At which strain along [0001] under uniaxial stress does the Fermi velocity of VWCN (R3m) come to 4.26 ×10⁵ m/s, within 0.01 ×10⁵ m/s? This is answered with calculations using PW91 in VASP 6.6.1. At settings other than -2, -1, 0, +1 and +2 %, no runs could be done.

Starting at 0 % gives a value of 4.32 ×10⁵ m/s. The value is too high. Since a single run does not show the direction, a second run follows at +2 %, giving 4.42 ×10⁵ m/s. A linear estimate from the last two runs puts the target at about -1.2 %, so the next run is at -1 %, the nearest setting available. It gives 4.26 ×10⁵ m/s. This is within the tolerance, so the search ended after three runs.

The table below lists all runs described above, in the order in which they were made.

| strain (%) | mean Fermi velocity (×10⁵ m/s) |
|---|---|
| 0 | 4.32 |
| 2 | 4.42 |
| -1 | 4.26 |